# Choosing among bismuth-doped crystals by substitution energy

In this exercise, the substitution energy of 11 bismuth-doped crystals is calculated one candidate at a time, using PBEsol in VASP, until one comes within 0.200 eV of 6.355 eV.

The following table gives the distance to the site's neighbours for each candidate, as found in earlier calculations.

| candidate | crystal structure | defect | mean distance to neighbours (Å) |
|---|---|---|---|
| ZrN | NiAs type | Bi-doped, cell of 36 atoms | 2.4535 |
| Zr3HfO8 | Pmm2 | Bi-doped, cell of 24 atoms | 2.1952 |
| Nb2VCN2 | P-6m2 | Bi-doped, cell of 24 atoms | 2.3555 |
| GeSnO4 | P-42_1m | Bi-doped, cell of 24 atoms | 2.1659 |
| V2Pb3O8 | C2 | Bi-doped, cell of 26 atoms | 2.5527 |
| RbGaSbH | P3m1 | Bi-doped, cell of 36 atoms | 2.7478 |
| Si6GeSn | P-42m | Bi-doped, cell of 32 atoms | 2.6418 |
| Zn2TeSe | P-4m2 | Bi-doped, cell of 32 atoms | 2.6230 |
| Zr2TaNbN4 | Pmm2 | Bi-doped, cell of 32 atoms | 2.3929 |
| PtS | P4_2/mmc | Bi-doped, cell of 32 atoms | 2.6687 |
| Ti3NbO8 | Pmm2 | Bi-doped, cell of 24 atoms | 2.2461 |

Among bismuth-doped crystals, a larger distance to the site's neighbours has mostly gone with a lower substitution energy in earlier results. This helps us decide which candidate to try.

1. The search begins with Bi-doped Nb2VCN2, for which the result is 7.079 eV.
2. Since the value is too high, we try Bi-doped Zr2TaNbN4, whose distance to the site's neighbours is larger at 2.3929 Å. The result is 6.386 eV.

That matches the target of 6.355 eV within the tolerance, and the search is complete after two runs.